## Finding a crystal with a required mean nearest-neighbour distance among crystals of space group R-3

In this example we ask which of 10 crystals of space group R-3 has a mean nearest-neighbour distance of 2.191 Å, within 0.020 Å. The mean nearest-neighbour distance is calculated for one candidate at a time, using PBE in Quantum ESPRESSO. We already know the mean atomic mass of all candidates. It is listed below.

| candidate | mean atomic mass (u) |
|---|---|
| V2Te3 | 97 |
| La2ZrPbO6 | 67 |
| Li2TaSbO6 | 41 |
| CaPdCl6 | 45 |
| ZrMoH2O6 | 29 |
| CaPdF6 | 33 |
| CaPdBr6 | 78 |
| NaBiO3 | 56 |
| La2MgTiO6 | 45 |
| CsBiF6 | 57 |

Within crystals of space group R-3, earlier results show that the mean nearest-neighbour distance is mostly larger when the mean atomic mass is higher. This observation guides the choice that follows.

1. We begin with CaPdBr6. Its mean nearest-neighbour distance comes out as 2.577 Å.
2. We are above the target, so we look for a lower mean atomic mass. The choice falls on NaBiO3, with 56 u, which gives 2.182 Å.

This crystal therefore meets the target of 2.191 Å, and the search is complete. It took two runs.